We want the change in volume per atom of AlIr (CsCl type) to come to −0.732 %, within 0.100 %, and ask which pressure achieves this. The answer comes from LDA calculations in Quantum ESPRESSO 7.5. Only the settings 2, 4, 6 and 8 GPa are open to calculation, and no values in between can be tried.

The first run, at 8 GPa, gives −2.827 %. Starting at an end of the range gave a value that was too low. That leaves a single direction to search in, and the next choice is 4 GPa. It yields −1.465 %. The last two points, joined by a straight line, reach the target at about 1.8 GPa. At 2 GPa, the nearest setting, the result is −0.744 %. This is within the tolerance, and the search ends here after three runs.